# Adjusting the share of Ga replaced by Al to give GaAs (wurtzite) a chosen band gap

Here I looked for the share of Ga replaced by Al that gives GaAs (wurtzite) a band gap of 1.33 eV, allowing a deviation of 0.04 eV. All runs used PBE in GPAW 26.7.0. One thing to be aware of is that the setting cannot be varied freely. Runs are possible at 0, 16.7, 66.7, 83.3 and 100 % and at no other values.

The first run, at 0 %, gives 0.15 eV.

Starting at an extreme setting has a useful consequence here: the value was too low, so every remaining candidate lies on the same side. The next run used 66.7 % and returned 1.24 eV.

The value moved toward the target, though not far enough. Going further, to 83.3 %, gives 1.34 eV.

That is close enough to 1.33 eV, so no further runs were needed.